Among 13 crystals of two elements, a crystal with a density of 12.61 g/cm³ is sought, with a tolerance of 0.40 g/cm³. Each candidate is calculated in turn, using LDA in VASP 6.6.1. The table below gives the known mean atomic mass for every candidate.

```
candidate   structure  mean atomic mass (u)
ZnAl           P4/mmm                 46.18
Cu2Ge          P4/nmm                 66.57
ZrAs        rock salt                 83.07
GeS2            I-42d                 45.58
Hf5Nb3             Pm                146.40
AgPt3      Cu3Au type                173.28
CoSi        CsCl type                 43.51
Li3Mg           Fm-3m                 11.28
WSe3        ReO3 type                105.19
SiSn               Cm                 73.40
MgO         rock salt                 20.15
Cu3Sn            Pmmn                 77.34
WO3           P-42_1m                 57.96
```

Among crystals of two elements, a higher mean atomic mass mostly goes with a higher density, as earlier results show. The search uses this to choose the next candidate.

Li3Mg is calculated first. The result is 0.99 g/cm³.

Since the result is too low, WSe3 is chosen next for its higher mean atomic mass of 105.19 u. It yields 6.07 g/cm³.

A result that is too low calls for a higher mean atomic mass. The candidate AgPt3 has 173.28 u. It yields 19.13 g/cm³.

A straight line through the last two points indicates a mean atomic mass of about 139.29 u, and Hf5Nb3, whose mean atomic mass of 146.40 u is the nearest among the rest, returns 12.49 g/cm³.

The target was 12.61 g/cm³, and this result lies within the tolerance. This crystal is therefore the one that was sought.